Our task is to find the pressure at which Mg2Sn (antifluorite) has a change in volume per atom of −5.60 %, within 0.40 %. Calculations with LDA, run in CP2K, will answer it. The choice is restricted to 1.5, 3, 4.5 and 6 GPa, since these are the only settings at which a run can be made.

Our first calculation is made at 4.5 GPa. It gives −8.13 %.

We are below the target, and one run cannot show the way. A second run, at 3 GPa, gives −5.81 %. This meets the tolerance, and no further runs are needed.